We look for a lattice parameter a of 4.339 Å, within 0.020 Å, among 10 crystals of space group P-3m1 that contain selenium. Each candidate gets its own PBE calculation in the unnamed plane-wave code. The mean atomic mass is known for every candidate. It is given below:

| candidate | mean atomic mass (u) |
|---|---|
| Zn2PbSe2S | 87.99 |
| Mg2SnSe3 | 67.37 |
| Zr2HfSe6 | 92.75 |
| HgPb2Te2Se | 158.19 |
| MgPb2Te2Se | 128.81 |
| Mg2PbSe2S | 74.30 |
| ScGaAu2Se4 | 103.06 |
| Hg2PbSe2S | 133.06 |
| HgSnPb4Se6 | 135.16 |
| Cd2PbSe2S | 103.67 |

Earlier results for crystals of space group P-3m1 that contain selenium show that a higher mean atomic mass mostly goes with a larger lattice parameter a. This guides the choice among these candidates. The search begins with HgPb2Te2Se. The result is 4.479 Å. Too high. Next comes HgSnPb4Se6, whose mean atomic mass is lower at 135.16 u. Its result is 4.338 Å. Its result lies within the tolerance of the target value, 4.339 Å. This crystal is the one sought.